### Search over share of Ti replaced by Zr for a target band gap of TiSe2 (single layer)

For TiSe2 (single layer), the share of Ti replaced by Zr is sought at which the band gap equals 0.37 eV to within 0.07 eV. The runs were made in the unnamed code with r2SCAN. The choice of setting is confined to 0, 33.3, 66.7 and 100 %, as runs cannot be performed anywhere else.

A first run was made at 100 %, giving 0.90 eV. As the value from the first run, made at the edge of the available settings, was too high, only settings on one side are left to be considered. The run with 66.7 % gives 0.51 eV. The next run was made further along, at 0 %, because the last step had not gone far enough. It gave 0.00 eV. The linear estimate based on the last two runs is about 48 %. Since 33.3 % is the nearest available setting, it was chosen, giving 0.18 eV. Neither 33.3 % nor 66.7 % gives a result within the tolerance, although the target of 0.37 eV lies between their results and no setting exists between them. The setting 66.7 % comes closest, with 0.51 eV. A linear estimate puts the target at about 53 %.